This memo records a search for the pressure at which LiBr (wurtzite) has a volume per atom of 25.905 Å³, within 0.200 Å³, using optB88-vdW in SIESTA. Runs are available only at the following settings: 0, 1.5, 3 and 4.5 GPa.

At 1.5 GPa, the first result is 24.109 Å³. Status: too low. Because pressure lowers the volume per atom, the search moves to 0 GPa, which yields 25.800 Å³. The result meets the target of 25.905 Å³ within tolerance. The search ends after two runs.